Task: set the strain along [1-100] under uniaxial stress so that the volume per atom of CdMoSiO6 (P312) is 11.15 Å³, within 0.01 Å³. Method: PBEsol. Program: ABINIT. The available settings are 0, +1.2, +2.4 and +3.6 %. No other setting can be run.

At +1.2 %, the first run gives 11.18 Å³.

The value is too high. We know that stretching a crystal usually gives it more volume. So we move to 0 %. The result is 11.15 Å³.

This is within the tolerance. The search ends.